This search targets a shear modulus of 43.6 GPa (within 5.0 GPa) among 10 crystals that contain silicon. I calculate candidates one by one with PET-OMAD-S in UPET 0.3.1.

From earlier calculations, I have the following values of formation energy for the candidates.

| candidate | formation energy (eV/atom) |
|---|---|
| SiGe9 (Cm) | 0.0042 |
| ScNbSiGeTe8 (Cm) | -0.3764 |
| Si5Ge6Sn (P-4m2) | 0.0350 |
| WMoSi2Ge2 (Amm2) | -0.3116 |
| TaW2Si3Ge3 (Cm) | -0.2672 |
| Si2Sn3Pb3 (P3m1) | 0.2788 |
| TaNbRe2Si8 (P-1) | -0.4870 |
| Ti4NbW2MoSi8 (Amm2) | -0.4344 |
| Si9Sn (Imm2) | 0.0462 |
| SiGe6Sn5 (P31m) | 0.0403 |

Earlier results for crystals that contain silicon show that those with a higher formation energy mostly have a lower shear modulus. I use this trend to guide the choice of the next candidate.

The first candidate is WMoSi2Ge2, for which I obtain 147.7 GPa. With the result above the target, I move to Si2Sn3Pb3, whose formation energy of 0.2788 eV/atom is higher. The calculation gives 15.4 GPa. The value lies below the target, so I select Si9Sn, with a lower formation energy of 0.0462 eV/atom. I find 43.0 GPa. This crystal matches the target of 43.6 GPa within the tolerance, so it is the one I was looking for. The search took three runs.